## Finding a crystal with the right maximum zone-centre phonon frequency without LO shift among crystals of space group Fd-3m

We have 8 crystals of space group Fd-3m and want the one whose maximum zone-centre phonon frequency without LO shift is 598 cm⁻¹, within 20 cm⁻¹. Each candidate gets its own r2SCAN calculation in the unnamed plane-wave code, one after another. Here is the volume per atom for each candidate, taken from earlier calculations:

```
candidate,volume per atom (Å³)
NaTe2O6,15.440
La2Ti2O7,12.884
In3Te4,34.461
Ga3Te4,28.835
KTe2O6,15.544
LiReO4,13.594
Al3Te4,28.115
Co3S4,14.168
```

For crystals of space group Fd-3m, earlier results show that the volume per atom and the maximum zone-centre phonon frequency without LO shift mostly move in opposite directions, with a larger volume per atom going along with a lower maximum zone-centre phonon frequency without LO shift, and that guides the search.

Our first pick is Ga3Te4. It comes out at 182 cm⁻¹. Since that is too low, KTe2O6, with a smaller volume per atom of 15.544 Å³, is next. Result: 600 cm⁻¹. With that result, close to 598 cm⁻¹, this crystal is the one the search was looking for.